## Share of In replaced by Ga required for a target lattice parameter a in InSb (zinc blende)

This memo describes a search for the share of In replaced by Ga at which InSb (zinc blende) has a lattice parameter a of 6.12 Å, within 0.02 Å. Each run is a calculation with r2SCAN in VASP. Calculations can be run only at the following settings: 0, 25, 50, 75 and 100 %.

Starting at 75 %, the calculation gives 6.24 Å. The result is too high. To see which way to move, a second run is made at 50 %, giving 6.35 Å. That step was in the wrong direction. We turn around and run at 100 %, which gives 6.13 Å. That result is close enough to 6.12 Å, and the search stops.